To find the share of Sb replaced by Bi at which B4SbAsP2 (Pmm2) attains a volume per atom of 13.616 Å³, within 0.020 Å³, we performed a series of r2SCAN calculations with GPAW 26.7.0. Since runs are possible only at 0, 33.3, 66.7 and 100 %, the answer is restricted to these values.

An initial calculation at 100 % yields 14.040 Å³. With the first run at the edge of the range giving too high a value, the search could continue in one direction only, and the run at 33.3 % then gave 13.747 Å³. Drawing a straight line through the last two points suggests that the target is reached at roughly 3 %. At the nearest available setting, 0 %, the calculation yields 13.602 Å³. This value lies within the tolerance, so the search was complete after three runs.